Crystals of space group Cm: looking for a given volume per atom

This search goes through 9 crystals of space group Cm to find one with a volume per atom of 22.82 Å³ within 0.40 Å³. Candidates are calculated one by one using LDA in CP2K. We already know the mean atomic mass of all candidates. Here it is:

```
candidate      mean atomic mass (u)
Ge2Sb2Te3Se2                  103.3
Al8SiGe2C3                     30.4
Al2Ga4SbAs2P3                  58.1
MgZn2CdSe2S2                   61.2
Ge7SnC4                        56.3
Al3Ga2As2N3                    41.2
VMoH                           49.3
Sb2As2Te3S3                    87.2
VInN2Cl2                       44.1
```

Among crystals of space group Cm, a higher mean atomic mass mostly goes with a larger volume per atom, according to earlier results. That helps us decide which candidate to try.

1. Our first candidate, Al8SiGe2C3, gives a volume per atom of 15.35 Å³.
2. We are below the target. The next crystal, MgZn2CdSe2S2, has a higher mean atomic mass (61.2 u) and gives 22.58 Å³.

With this result, the crystal we were after has been found.